**The biaxial strain in the (0001) plane that gives LaGaO3 (R-3c) a chosen mean nearest-neighbour distance**

The search varies the biaxial strain in the (0001) plane until the mean nearest-neighbour distance of LaGaO3 (R-3c) matches 2.0423 Å within 0.0020 Å, using PBEsol in VASP 6.6.1. Only the settings -1.5, -0.75, 0, +0.75 and +1.5 % are available for this search.

Starting at 0 %, the calculation gives 2.0598 Å. The current value is too high. It is known that stretching a crystal usually moves its atoms apart. This points the search to -1.5 %, and the run there gives 2.0431 Å. This meets the target of 2.0423 Å within the tolerance, so no further run follows.